### The biaxial strain in the (100) plane that gives Ti2N (I4_1/amd) a chosen mean nearest-neighbour distance

For Ti2N (I4_1/amd), the mean nearest-neighbour distance depends on biaxial strain in the (100) plane. The aim is a value of 2.0500 Å, within 0.0008 Å. The calculations are done with PET-OMat-S in UPET. The settings at which a calculation may be performed are restricted to -1.5, -1, -0.5 and 0 %.

At 0 %, the first run yields 2.0548 Å.

So far the result was too high. It is known that stretching a crystal usually moves its atoms apart. That pointed to -1 % as the next setting. The run gave 2.0442 Å.

Draw a straight line through the last two results. It meets the target near -0.45 %. The closest setting is -0.5 %, which gives 2.0497 Å.

The target is 2.0500 Å, and this is within the tolerance. We stop here.

The next table gathers the runs. Each row is one run, in the order it was made.

```
strain (%)  mean nearest-neighbour distance (Å)
0                                        2.0548
-1                                       2.0442
-0.5                                     2.0497
```